The task: find one of 9 crystals that contain arsenic whose minimum direct gap is 3.82 eV, within 0.07 eV. We calculate candidates one by one with PBEsol+D3(BJ) in Quantum ESPRESSO 7.5. Before these calculations we relax all structures with PBEsol.

The mean atomic mass needs no new calculation. The table shows it for each candidate.

```
candidate          mean atomic mass (u)
Al6As5P (P3m1)                       47
MgSiAs2 (Pna2_1)                     51
LiAsO3 (R-3)                         26
SrGa2As2 (P2_1/c)                    75
AlB4As4N (R3m)                       38
GaAl3As4 (R3m)                       56
AlGaInAs3 (P3m1)                     73
GaB3SbAs3 (Pmm2)                     56
B4Sb3As (I-42m)                      60
```

For crystals that contain arsenic, earlier results link the two properties: when the mean atomic mass is higher, the minimum direct gap is mostly smaller. We choose candidates with this in mind.

Candidate one is GaAl3As4. The calculation gives 1.15 eV. Too low. LiAsO3 has a lower mean atomic mass, 26 u. Its result is 3.86 eV. This is the crystal we are looking for, so the search ends.